The candidates are 12 point defects in crystals that contain boron, and the target is a substitution energy of 2.11 eV, within 0.10 eV. Calculations with PBE in the unnamed code treat them one at a time. The table below lists the distance to the site's neighbours of every candidate, taken from earlier calculations.

\begin{tabular}{lrrr}
\hline
candidate & crystal structure & defect & mean distance to neighbours (Å) \\
\hline
FeCo3B2 & Fmm2 & Ru-doped, cell of 36 atoms & 2.51 \\
InB3Sb2P2 & R3m & Sn-doped, cell of 32 atoms & 2.46 \\
AlBSb2 & R3m & Ge-doped, cell of 28 atoms & 2.78 \\
B2PN & P3m1 & Si-doped, cell of 36 atoms & 1.94 \\
Ta3Ru5B2 & P4/mbm & Ti-doped, cell of 40 atoms & 2.62 \\
TiB & Pnma & P-doped, cell of 32 atoms & 2.00 \\
ReB2 & P6\_3/mmc & Se-doped, cell of 24 atoms & 2.10 \\
Fe2CoNiB4 & Pm & Mo-doped, cell of 32 atoms & 2.23 \\
FeNiB2 & Pmn2\_1 & C-doped, cell of 32 atoms & 2.06 \\
SrSnB2O6 & R-3 & In-doped, cell of 40 atoms & 2.18 \\
BP & I-4m2 & Si-doped, +1.5\% biaxial strain in the (001) plane, cell of 32 atoms & 2.20 \\
GaInBAs3 & P3m1 & Sn-doped, cell of 24 atoms & 2.49 \\
\hline
\end{tabular}

Within point defects in crystals that contain boron, those with a larger distance to the site's neighbours have mostly shown a lower substitution energy in earlier results, and the selection follows this rule. Se-doped ReB2 comes first and gives 5.15 eV. A value that is too high calls for a larger distance to the site's neighbours, so Ti-doped Ta3Ru5B2, whose distance to the site's neighbours is 2.62 Å, is calculated next, giving -0.89 eV. A straight line through the last two results puts the target at a distance to the site's neighbours of about 2.36 Å. Of the remaining candidates, Sn-doped InB3Sb2P2 comes nearest with 2.46 Å and gives 0.66 eV. Joining the last two points by a straight line gives about 2.31 Å as the distance to the site's neighbours for the target. Among those left, Mo-doped Fe2CoNiB4 at 2.23 Å is nearest, with a result of 0.66 eV. Since the result falls short of the target, the next choice is In-doped SrSnB2O6, whose distance to the site's neighbours of 2.18 Å is smaller. It yields 2.12 eV. This is the crystal sought, and the search ends.